Search over strain along [001] under uniaxial stress for the target volume per atom of ZnBeS2 (P-4m2)

This entry tracks a search for the strain along [001] under uniaxial stress that brings the volume per atom of ZnBeS2 (P-4m2) to 16.430 Å³, within 0.009 Å³, using PBEsol calculations in Quantum ESPRESSO 7.5. Calculations are available only at the following settings: -3.6, -2.4, -1.2 and 0 %.

At 0 %, the starting point, the result is 16.545 Å³. The value so far is too high. Since stretching a crystal usually gives it more volume, the next setting to try is −2.4 %, which gives 16.431 Å³. That is close enough to the target of 16.430 Å³, and the search ends.